In this example we search among 10 point defects in crystals that contain scandium. The goal is a defect formation energy of 8.17 eV, within 0.20 eV. We run PBEsol calculations in Quantum ESPRESSO 7.5, one candidate after another.

Earlier calculations give the outward shift of the neighbours of each candidate. The table below lists these values.

\begin{tabular}{lrrr}
\hline
candidate & crystal structure & defect & mean outward shift of neighbours (Å) \\
\hline
Sc2Al3GaN6 & Cm & N vacancy (next to 1 Al, 1 Ga and 2 Sc), cell of 35 atoms & -0.10 \\
ScN & I4/mmm & N vacancy, +1.6\% biaxial strain in the (001) plane, cell of 31 atoms & 0.08 \\
ScNbC2 & R-3m & Sc vacancy, +1\% biaxial strain in the (0001) plane, cell of 27 atoms & 0.06 \\
Y2Sc2InN5 & Cm & Y vacancy (site 2 of 2), cell of 29 atoms & 0.14 \\
YSc2N3 & P4/mmm & Y-on-Sc antisite (site 2 of 3), cell of 48 atoms & 0.07 \\
Sc5AlInN7 & Cm & Sc vacancy (site 4 of 5), cell of 27 atoms & 0.13 \\
Sc2SnPbO6 & R3 & Sc vacancy (site 1 of 2), cell of 29 atoms & 0.25 \\
YScInN3 & Imm2 & In vacancy, cell of 29 atoms & 0.14 \\
ScIn3N4 & P4/mmm & In vacancy (site 2 of 2), −3\% biaxial strain in the (001) plane, cell of 31 atoms & 0.12 \\
Y2Sc3AlN6 & Cm & N vacancy (next to 1 Al), cell of 35 atoms & 0.08 \\
\hline
\end{tabular}

For point defects in crystals that contain scandium, a larger outward shift of the neighbours mostly goes with a higher defect formation energy. Earlier results show this. It helps us pick the next candidate. Our first choice is the N vacancy in Sc2Al3GaN6. For it we obtain 3.66 eV. The target is higher than this. We move to a crystal with a larger outward shift of the neighbours. That is the Sc vacancy in ScNbC2, at 0.06 Å. The result is 8.20 eV. This crystal is the one we wanted. The search ends after two runs.